**Pressure as a means of fixing the lattice parameter c of Al3Ga3Cu2 (P-4m2)**

This experiment determines, with PET-OMat-S in UPET, the pressure at which Al3Ga3Cu2 (P-4m2) has a lattice parameter c within 0.0300 Å of 8.1014 Å. Calculations can be carried out at the following settings only: 0, 5, 10 and 20 GPa.

First setting: 10 GPa. Result: 7.8011 Å.

At this stage the result is too low, and pressure usually shortens the lattice parameters. Setting 0 GPa is therefore run next. It gives 8.1202 Å.

The value is within the tolerance, which ends the search after two runs.